Task: tune the pressure until KCaZrTaO6 (F-43m) has a band gap of 4.69 eV, within 0.01 eV. All runs are HSE06@PBE in GPAW. The crystal structures were relaxed beforehand with r2SCAN. The available settings are limited to 0, 2, 4, 6 and 8 GPa, and the answer must be sought among these.

First run at 4 GPa: 4.66 eV. Too low so far. To see which direction helps, a second run at 8 GPa: 4.69 eV. This falls within the tolerance of the target, and the search ends after two runs.